# Si3SnC4 (Amm2): density against strain along [100] under uniaxial stress

At which strain along [100] under uniaxial stress does the density of Si3SnC4 (Amm2) reach 4.431 g/cm³, to within 0.005 g/cm³? Calculations with r2SCAN in VASP answer this. Calculations are limited to -1.6, -0.8, 0, +0.8 and +1.6 %.

At 0 %, the first calculation gives 4.455 g/cm³.
So far the result is too high. It is known that stretching a crystal usually lowers its density. The search therefore moves to +1.6 %, which gives 4.409 g/cm³.
A straight line through the last two runs reaches the target at about +0.83 %. The nearest available setting, +0.8 %, gives 4.431 g/cm³.
This lies close enough to the target of 4.431 g/cm³, and the search stops after three runs.